**Shear modulus among crystals that contain tellurium**

Which of 12 crystals that contain tellurium has a shear modulus of 32 GPa, within 1 GPa? The shear modulus is calculated for one candidate at a time, with Stillinger-Weber in LAMMPS. The table below gives the mean nearest-neighbour distance for each candidate. The values come from earlier calculations.

```json
[
  {"candidate": "Zn5Te3Se2", "structure": "I-4m2", "mean nearest-neighbour distance (Å)": 2.54},
  {"candidate": "ZnHg3TeSe2S", "structure": "Pm", "mean nearest-neighbour distance (Å)": 2.54},
  {"candidate": "Zn5HgTe6", "structure": "Cm", "mean nearest-neighbour distance (Å)": 2.65},
  {"candidate": "Zn4CdTe5", "structure": "R3m", "mean nearest-neighbour distance (Å)": 2.65},
  {"candidate": "HgCdTe2", "structure": "Cm", "mean nearest-neighbour distance (Å)": 2.80},
  {"candidate": "Zn4HgTe5", "structure": "I-4", "mean nearest-neighbour distance (Å)": 2.66},
  {"candidate": "Zn4Cd4Te7S", "structure": "Cm", "mean nearest-neighbour distance (Å)": 2.62},
  {"candidate": "Cd2Hg6Te6SeS", "structure": "Pm", "mean nearest-neighbour distance (Å)": 2.68},
  {"candidate": "Cd6TeSeS4", "structure": "R3", "mean nearest-neighbour distance (Å)": 2.56},
  {"candidate": "Zn6TeSe5", "structure": "R3", "mean nearest-neighbour distance (Å)": 2.48},
  {"candidate": "ZnCd2HgTe4", "structure": "Cm", "mean nearest-neighbour distance (Å)": 2.72},
  {"candidate": "Zn3Te2S", "structure": "P3m1", "mean nearest-neighbour distance (Å)": 2.50}
]
```

Earlier results for crystals that contain tellurium show that a larger mean nearest-neighbour distance mostly goes with a lower shear modulus. We use this to choose.

We begin with Zn4CdTe5 and get 20 GPa. That is too low. So a crystal with a smaller mean nearest-neighbour distance is next: Zn6TeSe5, with 2.48 Å. It gives 32 GPa. This crystal matches the target. The search ends.